The question for GaGe2SbTe5 (P3m1) is at which share of Te replaced by Se its density reaches 5.56 g/cm³, within 0.03 g/cm³. I am answering it with rVV10 calculations in the unnamed code. I have set up calculations at 0, 20, 60, 80 and 100 % only. Settings between these values are not possible.

I started at 0 %, which gives 6.00 g/cm³. Since the first value, taken at one end of the available settings, was too high, the remaining candidates all lie on a single side. Next comes 60 %, and it gives 5.69 g/cm³.

Fitting a line to the last two runs puts the target at about 85 %, so I went to 80 % as the nearest setting. It gives 5.56 g/cm³. This result lies within the tolerance, and I ended the search at this point.